**Setting the density of Zn2Cd3O5 (R-3m) by strain along [0001] under uniaxial stress**

The aim is to find the strain along [0001] under uniaxial stress at which Zn2Cd3O5 (R-3m) has a density of 7.76 g/cm³ to within 0.01 g/cm³, using PET-MAD-S 1.6 in UPET. The settings open to us are limited to -1, 0, +1 and +2 %.

We started at 0 %, which gives 7.82 g/cm³. At this stage the value is too high. Given that stretching a crystal usually lowers its density, the next setting is +1 %, at 7.79 g/cm³. The last two points, joined by a straight line, meet the target at about +2.0 %. We used +2 %, the nearest setting, which gives 7.76 g/cm³. That is within the tolerance of the target, so the search stops here.